## Finding the share of S replaced by Te that sets the Debye temperature of Mg2ZnHgS4 (I-42m)

For Mg2ZnHgS4 (I-42m), the share of S replaced by Te is adjusted until the Debye temperature comes to 204 K, within 5 K. The Debye temperature is calculated with PBEsol in the unnamed plane-wave code. Runs are available only at 0, 25, 50, 75 and 100 %.

Run one is at 100 % and gives 172 K.

The starting setting was the most extreme one available. Its value fell short of the target. Settings on the far side do not exist, so the search moved the other way. With 50 %, the value is 205 K.

This is within the tolerance of the target, so the search stops.